Among 8 crystals of space group R3m, which one reaches a minimum direct gap of 0.7 eV, within 0.1 eV? We calculate the minimum direct gap with optB88-vdW in SIESTA, candidate by candidate. The geometries come from an earlier relaxation with PBE. Each candidate's mean atomic mass is known in advance, as follows:

| candidate | mean atomic mass (u) |
|---|---|
| LiGaS2 | 35.2 |
| GeSn4Te4S | 109.0 |
| LiAlS2 | 24.5 |
| ScZnGaO4 | 34.9 |
| Zn2Cd2Te3Se | 102.2 |
| BaSrTi2O6 | 41.7 |
| LuCuPF | 72.1 |
| K4ZnBiAs | 72.2 |

For crystals of space group R3m, mean atomic mass and minimum direct gap tend to move in opposite directions. A higher mean atomic mass mostly means a smaller minimum direct gap. This trend steers the search.

First candidate: GeSn4Te4S, with a minimum direct gap of 0.4 eV.

The last result is too low. So the next candidate has a lower mean atomic mass: Zn2Cd2Te3Se, at 102.2 u. It gives 0.4 eV.

The result is too low. K4ZnBiAs has a lower mean atomic mass, namely 72.2 u. It comes out at 0.5 eV.

We are below the target. We pick a crystal with a lower mean atomic mass. That is LuCuPF, with 72.1 u, and it gives 0.6 eV.

The target was 0.7 eV. This crystal meets it, so the search stops here.